We're looking through 8 crystals that contain aluminium for an effective hole mass of 0.24 mₑ, with a tolerance of 0.02 mₑ. The effective hole mass of each candidate is calculated with PBEsol in Quantum ESPRESSO 7.5 as we go.

From earlier calculations we already know the band gap of each candidate:

| candidate | structure | band gap (eV) |
|---|---|---|
| LaScAl2O6 | I-42m | 3.1 |
| Al3InN4 | Pm | 2.1 |
| Al2InBN4 | P-42m | 2.0 |
| ZnAlPS | R3m | 2.0 |
| AlGa2P2N | Cm | 0.3 |
| AlGa4P5 | R3m | 1.4 |
| Al2Ga2Sb3As | P-4m2 | 0.5 |
| AlGa3P4 | I-42m | 1.5 |

Because earlier results for crystals that contain aluminium show a larger band gap mostly paired with a larger effective hole mass, the band gap guides which candidate to try.

We start with Al2Ga2Sb3As, whose effective hole mass comes out as 0.10 mₑ.

Below the target. Next is AlGa4P5, whose band gap is larger at 1.4 eV, giving 0.23 mₑ.

This is the crystal that meets 0.24 mₑ, and we stop.